# Reaching a set mean nearest-neighbour distance in Ga3Os (P4_2/mnm) by adjusting the thickness of a film with (001) faces

At which thickness of a film with (001) faces does the mean nearest-neighbour distance of Ga3Os (P4_2/mnm) come to 2.467 Å, within 0.001 Å? Calculations with SevenNet-l3i5 in SevenNet answer this. Results are available for 6.7, 10.1, 13.5 and 16.9 Å, and nowhere in between.

The search opens with a run at 10.1 Å, which gives 2.471 Å.

This is too high, and one run does not show which way to go, so a second run follows at 6.7 Å. It gives 2.467 Å. That result is close enough to 2.467 Å, and the search stops after two runs.